I want to know at which biaxial strain in the (010) plane the minimum direct gap of Ge2SeS (Pmn2_1) reaches 0.81 eV, within 0.01 eV. I answer this with LDA calculations in GPAW 26.7.0. Before these calculations I relaxed the structures with rev-vdW-DF2. The available runs cover -1.6, -0.8, 0, +0.8 and +1.6 % and nothing in between.

At 0 % the result is 1.01 eV. Since the result is too high and one point gives no direction, I add a run at −0.8 %. It gives 0.90 eV. By a linear estimate from the last two runs, the target lies near −1.45 %. I run the closest available setting, −1.6 %, and get 0.81 eV. This lies close enough to the target of 0.81 eV, and I stopped after three runs.

All runs described above are listed below in the order I made them.

```
strain (%),minimum direct gap (eV)
0,1.01
-0.8,0.90
-1.6,0.81
```